Calculations with PBEsol, performed with VASP, are used to establish at which biaxial strain in the (001) plane the minimum direct gap of SrTiO3 (cubic perovskite) comes to 2.12 eV within 0.01 eV. The settings open to calculation are restricted to 0, +1, +2 and +3 %.

A first calculation is made at 0 %, giving 2.17 eV.

The first run was made at the outermost setting available, and the value it gave lies above the target. Only settings on one side therefore remain, and the next run is made at +1 %, which gives 2.12 eV.

The tolerance is thereby met, and no further runs are needed.